For AlN (single layer), we look for the biaxial strain in its plane that brings the band gap to 2.813 eV, to within 0.010 eV, using rev-vdW-DF2 calculations in VASP. Runs can be done only at -1.6, -0.8, 0, +0.8 and +1.6 %, and at no other settings.

The search opens with a run at +0.8 %. The result is 2.691 eV. That is below the target, and a single run does not show which way to move, so a second run is made at -0.8 %. It gives 2.811 eV. That falls within tolerance, which finishes the search in two runs.